The aim is to find, among 15 crystals of space group R-3m that contain tellurium, a crystal with a volume per atom of 35.69 Å³, accepted within 0.60 Å³. Each candidate is calculated separately with PBE, using VASP. The search is guided by the mean atomic mass, which is known for each candidate and listed here.

| candidate | mean atomic mass (u) |
|---|---|
| Zn2CdTe3 | 104 |
| K3TbTe2 | 89 |
| Ba2Ho3Te | 150 |
| Ba2TeS | 109 |
| Te3O2 | 83 |
| ZnPtP2Te3 | 101 |
| ScGaTe3 | 99 |
| Bi4Te3 | 174 |
| GaInTe3 | 113 |
| PtSn2Te3 | 136 |
| Bi6Te | 197 |
| TiNb2Te4 | 106 |
| ZnCd2Te3 | 112 |
| PtTeSe3 | 112 |
| Sb2Te2O3 | 78 |

In earlier results for crystals of space group R-3m that contain tellurium, the volume per atom mostly rises with the mean atomic mass, so that a higher mean atomic mass goes with a larger volume per atom. The candidates are chosen accordingly.

The first calculation is for Zn2CdTe3. Its volume per atom comes out as 31.27 Å³.

The result is below the target. The search therefore moves to a crystal with a higher mean atomic mass, PtSn2Te3 (136 u), which gives 29.62 Å³.

The result for PtSn2Te3 moved away from the target, against the rule of thumb, so the mean atomic mass is not all that decides the outcome. The search continues. To bring the value up, the next candidate should have a higher mean atomic mass. The choice is Bi4Te3, at 174 u, which gives 36.03 Å³.

With this result inside the tolerance, the crystal is identified, and the workflow stops after three runs.